**Choosing the shear strain between [001] and [110] to tune the minimum direct gap of BaZrO3 (cubic perovskite)**

Using SIESTA and optB88-vdW, we sought the shear strain between [001] and [110] at which the minimum direct gap of BaZrO3 (cubic perovskite) comes to 3.36 eV, with a tolerance of 0.01 eV. We can run at 0, +0.75, +1.5 and +2.25 % and at no other setting.

At +0.75 %, the starting value is 3.32 eV. The value is too low. With only one point, the direction is unclear, so we try +1.5 %, which gives 3.28 eV. From a straight line through the last two runs, the estimate is 0.00 %. The run at 0 %, nearest to it, gives 3.36 eV. The result is within tolerance, which ends the search after three runs.